## Determination of the share of Al replaced by Ga that gives AlN (wurtzite) a prescribed volume per atom

Calculations with r2SCAN in VASP 6.6.1 are used to find the share of Al replaced by Ga at which the volume per atom of AlN (wurtzite) comes to 10.9 Å³, allowing a deviation of 0.1 Å³. It should be understood that results can be obtained solely at 0, 25, 50, 75 and 100 %.

Starting at 25 %, one obtains 10.6 Å³. This is too low. Since a single run does not show in which direction to proceed, a second run is made at 50 %. It gives 10.9 Å³. The result is thus close enough to the target, and the search is complete after two runs.